We want to find the share of Sb replaced by As at which the lattice parameter c of AlIn3Sb4 (Pmm2) comes to 6.0804 Å, to within 0.0200 Å, and use AM05 calculations in SIESTA 5.4.2 for this purpose. The calculations can only be run at the following settings: 0, 37.5, 50, 87.5 and 100 %.

Our first run is at 50 %. It gives 6.2397 Å. This value lies above the target. One run alone does not tell us in which direction to go, so we try 87.5 % next and obtain 6.0681 Å. The value of 6.0681 Å at 87.5 % lies within the tolerance, so the search is complete after two runs.